At which thickness of a film with (010) faces does the mean nearest-neighbour distance of TaNbAsP (Imm2) reach 2.527 Å, to within 0.001 Å? Calculations with PET-OMat-S in UPET 0.3.1 can answer that. Runs are possible at 5.1, 6.8, 8.5 and 10.2 Å, and at no other settings.

To begin with, a calculation at 10.2 Å yields 2.539 Å. With the first run at a limit of the range and its value too high, the remaining candidates all lie on one side. Trying 8.5 Å next gives 2.535 Å.

The direction was right but the distance was not, so 5.1 Å comes next, with a result of 2.518 Å. With the target somewhere between the runs at 5.1 Å and 8.5 Å, a calculation at 6.8 Å follows and yields 2.527 Å. That meets the target within the tolerance, so no further runs are needed.